A screen of crystals of space group Pm for a target formation energy

The question here is which of 17 crystals of space group Pm has a formation energy of −0.270 eV/atom to within 0.040 eV/atom. We calculate the formation energy candidate by candidate with MACE-MPA-0, using MACE 0.3.16.

Each candidate's mean nearest-neighbour distance is already available from earlier calculations, and we list these values here.

```
candidate     mean nearest-neighbour distance (Å)
Mn3Cu2AuSn2                                2.6950
Zr2TiWSi4                                  2.5231
Mn2Rh2Pb3Sb                                2.7149
CrFeB7C                                    1.7531
AlGaIn4Sb6                                 2.7594
Si2GeN4                                    1.7610
Pt4SiGe3                                   2.4849
ScNbNi2                                    2.6164
Ba2ZnCdSe2O2                               2.3659
Pt3Ir5WMo7                                 2.7092
FeCo2Ni3Pd2                                2.5562
Ti4Ni3RuSi4                                2.4174
HfCo3Si4                                   2.3538
Ga5In3N8                                   1.9976
Si5PbN8                                    1.7750
NiPtSi2                                    2.3451
V3Mn3Sn2                                   2.5042
```

We are guided by earlier results for crystals of space group Pm, in which a larger mean nearest-neighbour distance mostly came with a higher formation energy.

We begin with NiPtSi2, whose formation energy comes out at −0.585 eV/atom.

Being below the target, this calls for a candidate with a larger mean nearest-neighbour distance. ScNbNi2, at 2.6164 Å, gives −0.295 eV/atom.

This meets the target of −0.270 eV/atom within the tolerance, so the search ends with this crystal.